### Search over biaxial strain in the (0001) plane for a target in-plane stress in LiNbO2 (P6_3/mmc)

For LiNbO2 (P6_3/mmc), we look for the biaxial strain in the (0001) plane that gives an in-plane stress of -4.70 GPa within 0.80 GPa, using PBEsol calculations in Quantum ESPRESSO. We restrict the calculations to the settings -1.5, -0.75, +0.75 and +1.5 %, since the setup admits no others.

The first run, at +1.5 %, gives 7.83 GPa.

So far the value is too high. We know that more stretching needs more tensile stress. The next run therefore uses -0.75 % and returns -4.21 GPa.

This is close enough to the target of -4.70 GPa, and the protocol ends after two runs.